This search looks for the biaxial strain in the (001) plane at which the band gap of AlInAs2 (P-4m2) comes to 0.44 eV, within 0.01 eV. Each run uses PW91 in PySCF. Before these calculations, the structures had been relaxed with PBE. Only the values -1, 0, +1 and +2 % can be sampled in the calculations.

We start at 0 %. The result is 0.47 eV. The value is too high. A second run, at −1 %, is needed to see which way to go. It gives 0.49 eV. The direction was wrong. A run on the other side, at +2 %, gives 0.40 eV. A straight line through the last two runs reaches the target at about +0.7 %. The nearest available setting is +1 %, which gives 0.44 eV. The value is within the tolerance. No further runs are needed. The search took four runs.